**Hf2TiVO8 (Pmm2): adjusting strain along [010] under uniaxial stress to obtain a required uniaxial stress**

This brief records a search for the strain along [010] under uniaxial stress that brings the uniaxial stress of Hf2TiVO8 (Pmm2) to 2.1 GPa, to within 0.5 GPa, using r2SCAN as implemented in VASP 6.6.1. Results can be obtained at -1.6, -0.8, +0.8 and +1.6 %. Intermediate or additional settings are not available.

The search begins at -1.6 %, which gives -4.6 GPa.

At this stage the result is too low. It is known that more stretching needs more tensile stress. The search therefore moves to -0.8 %, where the value is -2.3 GPa.

A straight line through the last two runs reaches the target at about +0.73 %. The nearest available setting, +0.8 %, gives 2.2 GPa.

The target is thereby reached within the tolerance, which ends the search after a total of three runs.

All runs are summarised in the following table in chronological order.

```
strain (%)  uniaxial stress (GPa)
-1.6                         -4.6
-0.8                         -2.3
0.8                           2.2
```